**Finding the biaxial strain in the (0001) plane at which AlIn2B5N8 (P3m1) attains a chosen density**

This section concerns the biaxial strain in the (0001) plane needed for the density of AlIn2B5N8 (P3m1) to reach 4.920 g/cm³, within a tolerance of 0.020 g/cm³. I ran PBE calculations in Quantum ESPRESSO at successive settings. Calculations can be carried out only at the following settings: -2, -1, 0, +1 and +2 %.

The initial calculation at 0 % resulted in 5.038 g/cm³. The value obtained so far was too high. Since stretching a crystal usually lowers its density, I chose +1 % as the next setting, which gave 4.957 g/cm³.

The result approached the target but did not reach it. Going on to +2 % gave 4.876 g/cm³. No available setting reached the target. The neighbouring settings +1 % and +2 % gave results on either side of 4.920 g/cm³, but neither fell within the tolerance. The closer of the two was +1 %, with 4.957 g/cm³, and a linear interpolation between them places the target at about +1.5 %.